Finding the biaxial strain in the (0001) plane that gives GeTe (R3m) a target strain normal to the plane

Calculations with PBE in GPAW 26.7.0 are used to find the biaxial strain in the (0001) plane at which GeTe (R3m) has a strain normal to the plane of −2.0 %, within 0.2 %. The workflow accepts -2, -1, +1 and +2 % as settings and no others.

A first calculation at −1 % gives 1.0 %. The current value is too high. Since a crystal that is stretched in a plane usually gets thinner across it, the next run uses +1 %, which gives −0.9 %. From the last two runs, a linear estimate places the target at about +2.2 %. At +2 %, the nearest setting available, the result is −1.9 %. The target of −2.0 % is met within the tolerance after three runs.